Selection of a crystal by band gap from crystals of three elements

Which of 12 crystals of three elements has a band gap of 1.586 eV, within 0.090 eV? We calculated the band gap with PBEsol in SIESTA, one candidate at a time. The mean atomic mass of each candidate is already known and is listed below.

| candidate | mean atomic mass (u) |
|---|---|
| HfCr2N3 (I4/mmm) | 54.08 |
| Na2HgO2 (I4/mmm) | 55.71 |
| Mo6As5P (P-62m) | 81.77 |
| Al7InN8 (P3m1) | 25.98 |
| Ti3Mo2N5 (I4/mmm) | 40.55 |
| Ba2Hf7Se16 (R-3) | 111.51 |
| Al3BN4 (C2/m) | 18.47 |
| AgHgH3 (cubic perovskite) | 62.30 |
| Sc3Ga2N5 (I4/mmm) | 34.43 |
| AgAuPb4 (I422) | 188.94 |
| MgBe3O4 (P3m1) | 14.42 |
| BaMg2P2 (P-3m1) | 49.58 |

Earlier results establish a tendency within crystals of three elements: those with a higher mean atomic mass mostly have a smaller band gap. The candidates were chosen with this in mind.

The search started with BaMg2P2, whose band gap comes out as 1.145 eV. With the value below the target, the search moved to Sc3Ga2N5, a crystal with a lower mean atomic mass (34.43 u), which gives 0.312 eV. The result for Sc3Ga2N5 runs counter to the rule of thumb, and the mean atomic mass therefore cannot be the only consideration. Since the result is too low, MgBe3O4, whose mean atomic mass is lower at 14.42 u, was calculated next, giving 4.452 eV. Fitting a straight line to the last two points, the target corresponds to a mean atomic mass near 28.27 u. Al7InN8, at 25.98 u, is the nearest candidate left and yields 1.549 eV. The result lies within the tolerance, and this crystal is therefore the one sought.